Among 14 crystals of space group Fm-3m, we look for one with a maximum zone-centre phonon frequency without LO shift of 310 cm⁻¹, to within 30 cm⁻¹. Candidates are calculated one after another with LDA in VASP.

For each candidate, the mean nearest-neighbour distance is already available from previous calculations:

```
candidate  mean nearest-neighbour distance (Å)
Nb3W                                      2.78
Li6CdCl8                                  2.52
Na3Sb                                     3.17
K2TaNbO6                                  2.14
BaSrHf2O6                                 2.22
Cs2YAgF6                                  2.36
Cs2RbBiF6                                 2.49
Sr2ZrTiO6                                 2.12
SrTi2PbO6                                 2.10
Ba2ZrHfO6                                 2.24
Cs2LiYF6                                  2.30
Ba2ZrSnO6                                 2.23
V3W                                       2.58
Cs2AgBiF6                                 2.44
```

In earlier results for crystals of space group Fm-3m, the mean nearest-neighbour distance and the maximum zone-centre phonon frequency without LO shift mostly move in opposite directions: a larger mean nearest-neighbour distance, a lower maximum zone-centre phonon frequency without LO shift. This trend guides the search among the candidates. The search begins with Nb3W, which gives 242 cm⁻¹. Since the value is below the target, we move to a smaller mean nearest-neighbour distance and take V3W, whose mean nearest-neighbour distance is 2.58 Å. The result is 291 cm⁻¹. The result is within the tolerance, so this is the crystal that was looked for.